We want the band gap of NaLiTa2O6 (R3) to come to 3.20 eV, give or take 0.01 eV, by changing the strain along [1-100] under uniaxial stress. Each run is a calculation with PBE in SIESTA. The crystal structures used here had been relaxed beforehand with PBEsol. Only the following settings are available for runs: -3, -1.5, 0, +1.5 and +3 %.

Starting at +1.5 %, we find 3.24 eV. We are above the target and do not yet know in which direction the value falls, so a second run is made at −1.5 %. It yields 3.31 eV. The linear estimate from the last two runs is about +3.2 %. The nearest setting we can use is +3 %, and it yields 3.18 eV. The available settings +1.5 % and +3 % are neighbours, and the target of 3.20 eV lies between their results, yet neither result is within the tolerance. The closest of the two is +3 %, with 3.18 eV. A straight line between the two results reaches the target at about +2.5 %.